**The biaxial strain in the (001) plane at which ZnO (rock salt) reaches a given minimum direct gap**

The task is to find the biaxial strain in the (001) plane at which ZnO (rock salt) has a minimum direct gap of 3.807 eV, within 0.006 eV. The runs use HSE06 in the unnamed code. The crystal structures were relaxed beforehand with a different method, PBEsol. Runs can be made only at -1, -0.5, 0, +0.5 and +1 %. Settings in between cannot be run.

Start at -1 %. Result: 3.931 eV.

The first run used a setting at one end of the range. Its result was too high. Only settings on one side remain. The next run uses -0.5 % and gives 3.923 eV.

The step was in the right direction. It was too small. At +0.5 % the value is 3.863 eV.

Draw a straight line through the last two results. It meets the target at roughly +1.43 %. Next run: +1 %, giving 3.810 eV.

That meets the tolerance, and the search stops after four runs.

Below is every run from the text above, in the order of calculation.

\begin{tabular}{lr}
\hline
strain (\%) & minimum direct gap (eV) \\
\hline
-1 & 3.931 \\
-0.5 & 3.923 \\
0.5 & 3.863 \\
1 & 3.810 \\
\hline
\end{tabular}